Exercise: at which pressure does the volume per atom of Ga2TeSe (P-6m2) reach 26.244 Å³, within 0.100 Å³? We answer this with calculations using PET-OMat-S+D3(BJ) in UPET. The allowed settings are 0, 1, 2, 3 and 4 GPa. We cannot run a calculation at any other setting.

The first run is at 0 GPa. It gives 27.168 Å³. The value so far is too high. We know that pressure lowers the volume per atom. So the next setting is 1 GPa, on the side this points to. It gives 26.305 Å³. This value is close enough to the target of 26.244 Å³. The search stops here.